The goal is the pressure at which YCu (CsCl type) has a density of 6.635 g/cm³, to within 0.010 g/cm³. Each run uses LDA in CP2K 2026.2. Runs are possible only at 0, 1, 2, 3 and 4 GPa.

At 0 GPa, the result is 6.558 g/cm³. Current value: too low. Because pressure raises the density, we move to 2 GPa. Result: 6.704 g/cm³. By a linear estimate, the target lies at about 1.1 GPa. The closest available setting is 1 GPa, and it gives 6.632 g/cm³. Close enough to the target of 6.635 g/cm³. The search ends after three runs.